The question is this. At which biaxial strain in the (010) plane does the band gap of AlGa6InN8 (Pm) reach 1.29 eV, within 0.02 eV? We answer it with calculations using PBEsol in the unnamed code. Runs can only be made at -1, -0.5, 0, +0.5 and +1 %.

We start at -0.5 %. The result is 1.53 eV. Too high. Since one run gives no direction, the next run is at 0 %, and it yields 1.46 eV.

A linear estimate from the last two runs puts the target at about +1.21 %. The closest setting we can use is +1 %, and it gives 1.30 eV. This is within the tolerance of the target, so the search ends after three runs.